Using HSE06@PBE in GPAW, we look for the strain along [001] under uniaxial stress that brings the minimum direct gap of SiO2 (Pna2_1) to 7.37 eV, within 0.01 eV. All structures here are relaxed beforehand with PBE. We restrict the search to -3, -1.5, 0, +1.5 and +3 %, since these are the only settings at which a run is possible.

A first calculation at 0 % gives 7.44 eV. The result is above the target. To find the direction, we run at -3 % as well, and obtain 7.55 eV. We fit a straight line to the last two runs and read off about +1.9 %. The run at +1.5 %, nearest to that, gives 7.37 eV. With this value inside the tolerance, the search is complete after three runs.